The question here is which pressure gives Hf3TiB4 (Cmmm) a lattice parameter b of 9.3428 Å, within 0.0090 Å. I calculated it with PBEsol in VASP. The only settings available for runs are 0, 3, 6, 9 and 12 GPa.

At 3 GPa the result is 9.3886 Å. The result so far is too high. Since pressure usually shortens the lattice parameters, I moved to 9 GPa, which gives 9.2966 Å. By a straight line through the two latest results the target lies at about 6.0 GPa. At 6 GPa, the closest available, I get 9.3413 Å. That is within the tolerance, so the search ends here.